Here the question is which of 14 crystals of space group P-4m2 reaches a density of 17.320 g/cm³, within 0.200 g/cm³. The candidates are calculated with PBE in the unnamed plane-wave code, one at a time. The following table lists the candidates together with their mean atomic mass, which is already known.

\begin{tabular}{lr}
\hline
candidate & mean atomic mass (u) \\
\hline
Ca2O & 32.05 \\
Mg3CdTe4 & 86.97 \\
In2BiP & 117.40 \\
ZnSb2C & 80.23 \\
ScSi5 & 30.90 \\
MgZn3Te4 & 91.36 \\
Zr2Si3 & 53.34 \\
LaO4 & 40.58 \\
Si3O2 & 23.25 \\
ZnCd5S6 & 68.32 \\
W4N & 149.87 \\
Ca7Y & 46.18 \\
Ga4AsN3 & 49.48 \\
GaIn3As4 & 89.23 \\
\hline
\end{tabular}

Earlier results for crystals of space group P-4m2 show that those with a higher mean atomic mass mostly have a higher density, and this guides the choice of candidates.

The search starts with ZnSb2C, which gives 5.919 g/cm³. That is too low, so the next candidate should have a higher mean atomic mass: W4N, at 149.87 u. It gives 17.457 g/cm³. That is close enough to 17.320 g/cm³, and the search ends with this crystal.